Among 12 crystals of space group P-4m2 that contain carbon, a crystal with a minimum optical phonon frequency of 131.15 cm⁻¹, within 9.00 cm⁻¹, is sought. Calculations with PET-MAD-S 1.6 in UPET 0.3.1 are carried out for one candidate after another. The bulk modulus of each candidate, known from earlier calculations, is listed in the following table.

\begin{tabular}{lr}
\hline
candidate & bulk modulus (GPa) \\
\hline
TaSiC2 & 207.88 \\
GeSn2C & 79.78 \\
WSiC2 & 223.34 \\
Pb3C & 42.05 \\
TiVC2 & 199.06 \\
HfSnC2 & 143.82 \\
Ca3Hf3Si2C2 & 97.14 \\
TiSnC2 & 147.16 \\
ZrSiC2 & 170.25 \\
TiSiC2 & 189.53 \\
MoSiC2 & 192.35 \\
Ca3Hf3Ge2C2 & 93.60 \\
\hline
\end{tabular}

For crystals of space group P-4m2 that contain carbon, earlier results indicate that the bulk modulus and the minimum optical phonon frequency mostly rise together. Candidates were therefore chosen on this basis. The first candidate is WSiC2, and its minimum optical phonon frequency comes out as 205.31 cm⁻¹. With the result too high, ZrSiC2 is taken next, as its bulk modulus of 170.25 GPa is lower. It gives 263.26 cm⁻¹. Contrary to the rule of thumb, ZrSiC2 lies further from the target. The bulk modulus alone therefore does not decide the result, and the search goes on. Since the value is too high, a candidate with a lower bulk modulus is chosen. GeSn2C (79.78 GPa) gives 85.08 cm⁻¹. A straight line through the last two results puts the target at a bulk modulus of about 103.17 GPa. Of the remaining candidates, Ca3Hf3Si2C2 comes closest with 97.14 GPa, and it gives 59.88 cm⁻¹. Against expectation, Ca3Hf3Si2C2 gives a value further from the target. The bulk modulus thus does not account for everything, and further candidates are calculated. A crystal with a higher bulk modulus is required, as the last value is too low. HfSnC2, whose bulk modulus is 143.82 GPa, yields 129.50 cm⁻¹. The target of 131.15 cm⁻¹ is matched within the tolerance by this crystal, and the search was closed after five runs.